**Matching a target elastic constant C44 within crystals of space group F-43m that contain tin**

Aim: find which of 8 crystals of space group F-43m that contain tin has an elastic constant C44 of 77.3 GPa, within 3.0 GPa. The elastic constant C44 is calculated with MACE-MPA-0 in MACE 0.3.16, one candidate at a time. Table: mean nearest-neighbour distance for each candidate, from earlier calculations.

```
candidate  mean nearest-neighbour distance (Å)
Si7SnC8                                 1.9138
NiAg2Sn                                 2.8099
NiCu2Sn                                 2.6186
NiAu2Sn                                 2.8242
CoNi2Sn                                 2.5631
Co2NiSn                                 2.5734
Ag2PtSn                                 2.8743
AgAu2Sn                                 2.9445
```

Earlier results for crystals of space group F-43m that contain tin show a trend. Those with a larger mean nearest-neighbour distance mostly have a lower elastic constant C44. This guides the choice of candidates.

The search starts with NiAg2Sn. Result: 37.2 GPa.

The result is too low. Next is a crystal with a smaller mean nearest-neighbour distance: CoNi2Sn, with 2.5631 Å. It gives 95.8 GPa.

A straight line through the last two results puts the target at a mean nearest-neighbour distance of about 2.6410 Å. Of the candidates left, NiCu2Sn comes nearest with 2.6186 Å, and it gives 69.0 GPa.

This is too low. The next choice is Co2NiSn, whose mean nearest-neighbour distance is smaller, at 2.5734 Å. It gives 77.8 GPa.

This crystal is the one sought. The search ends.